Among 11 crystals of four elements, which one reaches a density of 3.800 g/cm³ within 0.200 g/cm³? PET-OMat-S calculations in UPET test one candidate at a time.

Known values of the mean atomic mass for all candidates:

\begin{tabular}{lrr}
\hline
candidate & structure & mean atomic mass (u) \\
\hline
Mg2ZnCdO4 & Pm & 36.3 \\
NiRuSiGe & P2\_1 & 65.1 \\
GaIn2AsN2 & P3m1 & 67.0 \\
AlGaPN & Pmc2\_1 & 35.4 \\
MgZn4Se4S & R3m & 63.4 \\
LiInW2O8 & C2/c & 51.5 \\
CeFeIrP2 & I-4m2 & 90.0 \\
BaCa7Zn4S12 & Pm & 44.3 \\
NiPtRu3Si5 & P4mm & 69.7 \\
Al2GaInN4 & P3m1 & 36.8 \\
Cr2W2P3N & P3m1 & 72.3 \\
\hline
\end{tabular}

The search is guided by a trend seen in earlier results for crystals of four elements: where the mean atomic mass is higher, the density is mostly higher as well.

The search starts with Al2GaInN4, which gives 5.012 g/cm³.

The value is too high. With a lower mean atomic mass of 35.4 u, AlGaPN is next and gives 3.819 g/cm³.

The result lies within the tolerance, so this crystal is the one sought. The search took two runs.